The aim is a density of 10.72 g/cm³, within 0.30 g/cm³, among 12 crystals of space group P3m1. Each candidate gets its own PBE calculation in CP2K 2026.2.

For guidance, the table gives the known mean atomic mass of every candidate.

```
candidate    mean atomic mass (u)
Si9Ge7                       47.6
Al3NiRh                      48.5
MgZnCd2S4                    55.3
TiAl                         37.4
CaGaSiH                      34.7
AlBSb2                       70.3
Al3NiCu                      40.6
Zr2HfTaN4                    74.7
ZnHgTeS                     106.4
SiGe                         50.4
Al2In2Sb2PN                  71.5
HfTa2NbN4                    86.2
```

Guiding the choice: in earlier results for crystals of space group P3m1, those with a higher mean atomic mass mostly had a higher density. TiAl is calculated first and gives 3.69 g/cm³. Too low. Next is HfTa2NbN4, which has a higher mean atomic mass (86.2 u), giving 13.14 g/cm³. A linear estimate from the last two results places the target near a mean atomic mass of 73.7 u. The closest remaining candidate is Zr2HfTaN4 (74.7 u), which gives 10.66 g/cm³. Close enough to 10.72 g/cm³. This crystal is the one, found after three runs.